Which of 10 crystals that contain selenium has a Young's modulus of 51 GPa, within 1 GPa? I calculate the Young's modulus with PET-OMat-S+D3(BJ) in UPET, one candidate at a time.

From earlier calculations I already have the volume per atom for every candidate:

| candidate | volume per atom (Å³) |
|---|---|
| ZnHg2SeS2 (P3m1) | 24.754 |
| TiSn3SeS7 (P3m1) | 22.079 |
| Bi6TeSe5 (P3m1) | 29.964 |
| Ga3InSe4 (Cm) | 25.698 |
| Cd3HgTeSe2S (Cm) | 29.360 |
| Na2CdSe2 (Ibam) | 25.263 |
| Cd5HgSeS5 (Cm) | 25.905 |
| In2SeS (P-3m1) | 27.868 |
| Zn2SeS (P-4m2) | 21.019 |
| Mg8Te7Se (Pmm2) | 32.043 |

The choice follows what earlier results show for crystals that contain selenium, namely that the Young's modulus tends to fall as the volume per atom rises.

My first run is for Cd3HgTeSe2S, and the result is 36 GPa. That is too low, so I take a crystal with a smaller volume per atom next: Ga3InSe4, whose volume per atom is 25.698 Å³. It gives 44 GPa. A straight line through the last two results puts the target at a volume per atom of about 22.494 Å³. Of the candidates left, TiSn3SeS7 comes nearest, with 22.079 Å³, and it gives 51 GPa. This crystal meets the target, and I end the search.